### The strain along [0001] under uniaxial stress at which NbMoN2 (P-6m2) reaches a target Fermi velocity

The question here is which strain along [0001] under uniaxial stress gives NbMoN2 (P-6m2) a Fermi velocity of 3.57 ×10⁵ m/s, to within 0.02 ×10⁵ m/s. Calculations with PBE, run in VASP 6.6.1, are used to answer it. The possible settings for a run are limited to -1.6, -0.8, 0, +0.8 and +1.6 %, so the answer has to be found among these values.

The first run, at −1.6 %, gives 4.03 ×10⁵ m/s.

The value obtained at the extreme setting used first is too high. This leaves only the settings on one side to be examined, beginning with −0.8 %, for which the calculation gives 3.93 ×10⁵ m/s.

A straight line through the last two runs reaches the target at about +2.08 %. The nearest available setting is +1.6 %, which gives 3.58 ×10⁵ m/s.

That is within the tolerance, and no further run is needed.